### Crystals of three elements: looking for a suitable minimum optical phonon frequency

The question was which of 16 crystals of three elements has a minimum optical phonon frequency of 54 cm⁻¹, to within 5 cm⁻¹. I calculated the minimum optical phonon frequency for one candidate at a time with PET-OMat-S in UPET. The candidates' bulk moduli, from calculations done earlier, are set out in this table:

```json
[
  {"candidate": "Co3Ni2Pt", "structure": "I4_1/amd", "bulk modulus (GPa)": 168.4},
  {"candidate": "Ti3Co4Pt", "structure": "R-3m", "bulk modulus (GPa)": 183.4},
  {"candidate": "Ni6Si2C", "structure": "P-62m", "bulk modulus (GPa)": 218.2},
  {"candidate": "HfIrSi2", "structure": "Pmma", "bulk modulus (GPa)": 153.6},
  {"candidate": "SiGePb2", "structure": "R3m", "bulk modulus (GPa)": 43.1},
  {"candidate": "ScAlAs2", "structure": "P3m1", "bulk modulus (GPa)": 57.5},
  {"candidate": "YAl3O6", "structure": "R3", "bulk modulus (GPa)": 182.7},
  {"candidate": "Zr6Sn2B", "structure": "P-62m", "bulk modulus (GPa)": 110.1},
  {"candidate": "Ta2WMo2", "structure": "Fmmm", "bulk modulus (GPa)": 233.1},
  {"candidate": "YSc2N3", "structure": "I4/mmm", "bulk modulus (GPa)": 173.7},
  {"candidate": "HfTiSi4", "structure": "F222", "bulk modulus (GPa)": 133.9},
  {"candidate": "Cu3BiP", "structure": "Pmm2", "bulk modulus (GPa)": 64.8},
  {"candidate": "NiCu3Pt", "structure": "P3m1", "bulk modulus (GPa)": 138.1},
  {"candidate": "Ni2SiGe", "structure": "P2_1", "bulk modulus (GPa)": 144.0},
  {"candidate": "InAg2Au", "structure": "P3m1", "bulk modulus (GPa)": 67.9},
  {"candidate": "FeNi2Pt2", "structure": "Imm2", "bulk modulus (GPa)": 181.8}
]
```

Within crystals of three elements, earlier results point to a higher minimum optical phonon frequency for those with a higher bulk modulus in most cases, so I used that as a guide.

I started with YSc2N3, which came out at 112 cm⁻¹.

Since the result is above the target, I picked Zr6Sn2B, whose bulk modulus is lower, at 110.1 GPa. It came out at 95 cm⁻¹.

Too high, so I moved to a crystal with a lower bulk modulus, namely ScAlAs2 (57.5 GPa), which gave 46 cm⁻¹.

Fitting a straight line to the last two results gives a bulk modulus of 66.1 GPa or so for the target. Among the rest, Cu3BiP is closest at 64.8 GPa, and its value came to 54 cm⁻¹.

So this is the crystal in question, and the search ended after four runs.